You want to know what biaxial strain in the (0001) plane brings the effective hole mass of LiNbS3 (R3c) to 0.605 mₑ, give or take 0.010 mₑ. I find out with r2SCAN in VASP. I can run the calculations at -4.5, -3, -1.5 and 0 % and at no other settings.

The first result, at 0 %, is 0.820 mₑ.
The first run was made at an extreme of the available settings, and the value obtained was too high. Only the settings on one side therefore remain, and -3 % is taken next. It gives 0.673 mₑ.
A straight line through the last two results points to about -4.4 %. I run -4.5 %, the closest setting available, and it gives 0.612 mₑ.
That is within the tolerance, and the search stops here.